The aim is to find the biaxial strain in its plane at which the band gap of Bi2Te2S (single layer) reaches 0.86 eV, within 0.02 eV. This is determined by calculations with PBE+D4 in VASP 6.6.1. The setting can take only the values 0, +1, +2 and +4 %, and no others are available for calculation.

Starting at 0 %, the calculation gives 0.97 eV.

At the limit of the range the value obtained was higher than required. The search therefore moves inward to +2 %, for which the calculation gives 0.87 eV.

This meets the target: at +2 % the value is 0.87 eV, after two runs.